A maximum zone-centre phonon frequency without LO shift of 242 cm⁻¹, within 20 cm⁻¹, is sought among 13 crystals of three elements, calculating the candidates one by one with PET-OMat-S in UPET 0.3.1. The volume per atom of each candidate, known from earlier calculations, is listed below.

```
candidate,structure,volume per atom (Å³)
Zr5SnN8,F-43m,13.8
Ge6Te5Se,Cm,27.7
GaFe2N3,Imm2,10.4
Ga2SbP,R-3m,20.7
Sn7TeSe6,C2/m,28.5
Al2Ni3Pt3,Pmmm,13.2
ThZn4C4,I4/m,13.1
Ga2NiSe4,I-42m,24.2
CdSnS2,R-3m,23.0
TiMoN2,C2,9.9
TiNbSi2,Pmm2,15.5
LaAl2Ga2,P-3m1,23.3
Al4PN3,P-43m,12.9
```

Since earlier results for crystals of three elements mostly pair a larger volume per atom with a lower maximum zone-centre phonon frequency without LO shift, the search is steered accordingly. First, ThZn4C4 is calculated, giving 531 cm⁻¹. Too high. Moving to a larger volume per atom, the next candidate is LaAl2Ga2 (23.3 Å³), which gives 260 cm⁻¹. This is the crystal in question, and no further candidates need be examined.